We want the lattice parameter c of SiGe2Sn (P3m1) to come to 6.7162 Å, give or take 0.0090 Å, and we look for the pressure that does this. Each run is a PBE calculation in VASP. Our choice is restricted to 0, 1.5, 3 and 6 GPa, because these are the only settings at which a run can be done.

The first run, at 0 GPa, gives 6.8876 Å.

So far the result is too high. We know that pressure usually shortens the lattice parameters, and this tells us which side to move to. The next setting is 1.5 GPa, and it gives 6.8348 Å.

A straight line through the last two runs reaches the target at about 4.9 GPa. The nearest setting available is 6 GPa, and it gives 6.7126 Å.

Since this lies within the tolerance, we stop here.